**Tuning the mean nearest-neighbour distance of HfTeS (single layer) by biaxial strain in its plane**

Target: a mean nearest-neighbour distance of 2.6427 Å for HfTeS (single layer), within 0.0006 Å. I vary the biaxial strain in its plane and calculate with PBEsol, using VASP. My choice is limited to -0.5, 0, +0.5 and +1 %.

At 0 % the result is 2.6346 Å. Current result: too low. Because stretching a crystal usually moves its atoms apart, the next setting is +0.5 %. It gives 2.6388 Å. The last two points, joined by a straight line, put the target near +0.96 %. Closest available: +1 %. It gives 2.6427 Å. That is within the tolerance, so I stop here.